The biaxial strain in the (001) plane required for a chosen phonon-limited hole mobility at 300 K in the strained plane in Si (diamond)

At which biaxial strain in the (001) plane does the phonon-limited hole mobility at 300 K in the strained plane of Si (diamond) come to 956.1 cm²/(V s), to within 30.0 cm²/(V s)? We answer this question with PBEsol calculations in Quantum ESPRESSO. The mobility also draws on other calculations: HSE06 bands from VASP, and GGA electron–phonon couplings from Quantum ESPRESSO. Calculations are available only at the following settings: -2.4, -1.6, -0.8 and 0 %.

The first run, at 0 %, gives 552.7 cm²/(V s). The first run was placed at one end of the range of settings, and its result came out too low. Only settings on one side are left to try, so the search moves to −1.6 %, which gives 1184.0 cm²/(V s). Drawing a straight line through the two most recent points, we expect the target at roughly −1.02 %. The closest setting we can use is −0.8 %. It gives 954.8 cm²/(V s). This meets the target: at −0.8 % the value is 954.8 cm²/(V s), which agrees with 956.1 cm²/(V s) within the tolerance. In all, three runs were needed.